### Choice of strain along [0001] under uniaxial stress for a target volume per atom in Li5AuCl6 (R3)

The strain along [0001] under uniaxial stress at which the volume per atom of Li5AuCl6 (R3) equals 21.85 Å³, to within 0.01 Å³, is found by calculations in VASP with PBE. The set of settings for which results can be obtained is limited to -1.2, 0, +1.2 and +2.4 %.

Starting at 0 % gives 21.87 Å³. With the value too high, the next setting is chosen on the side indicated by physics: stretching a crystal usually gives it more volume. This gives -1.2 %, with the result 21.82 Å³. No setting meets the tolerance. The target 21.85 Å³ lies between the results for -1.2 % and 0 %, which are neighbours, but neither result is close enough. The closest is 0 %, with 21.87 Å³. A straight line between the two results reaches the target at about -0.5 %.